## Finding the thickness of a film with (10-10) faces that gives InAs (wurtzite) a chosen band gap

At which thickness of a film with (10-10) faces does the band gap of InAs (wurtzite) come to 0.31 eV? The tolerance is 0.03 eV. To answer this, I ran PBEsol calculations in the unnamed plane-wave code. Runs are possible only at the following settings: 7.5, 11.2, 14.9 and 18.7 Å.

The first run, at 11.2 Å, gives 0.58 eV. This value is too high. One run does not show which way to go. So a second run is made at 18.7 Å. It gives 0.29 eV. The result matches 0.31 eV within the tolerance. So the search stops after two runs.